Which of 14 crystals that contain tin has a minimum direct gap of 5.375 eV, within 0.200 eV? We calculate the minimum direct gap one candidate at a time with HSE06@PBE in GPAW 26.7.0. The structures come from a prior relaxation with r2SCAN.

We start from the known mean atomic mass of all candidates:

\begin{tabular}{lrr}
\hline
candidate & structure & mean atomic mass (u) \\
\hline
Mg2GeSnO4 & Cm & 38 \\
GeSnO4 & I4\_1/a & 43 \\
BaSrZrSnO6 & F-43m & 53 \\
SnSeS & I2\_12\_12\_1 & 77 \\
SnPbB2O6 & R-3 & 44 \\
CsSnBr3 & cubic perovskite & 98 \\
MgGe2SnO7 & C2 & 36 \\
Sr2Sn & Pnma & 98 \\
SnClF & P4/nmm & 58 \\
Al2SnPbO6 & I-42m & 48 \\
HfSnS3O & Cm & 68 \\
Si2GeSnO8 & Cmm2 & 31 \\
Si3SnO8 & C2/m & 28 \\
MgSnTeSe & Ima2 & 87 \\
\hline
\end{tabular}

We let earlier results guide the choice: for crystals that contain tin, the minimum direct gap is mostly smaller where the mean atomic mass is higher.

1. First we compute HfSnS3O and find a minimum direct gap of 1.424 eV.
2. Too low, so we turn to a lower mean atomic mass and pick Si3SnO8 (28 u). The result is 5.474 eV.

This meets the target 5.375 eV, so this crystal is the one we look for. The search ends after two runs.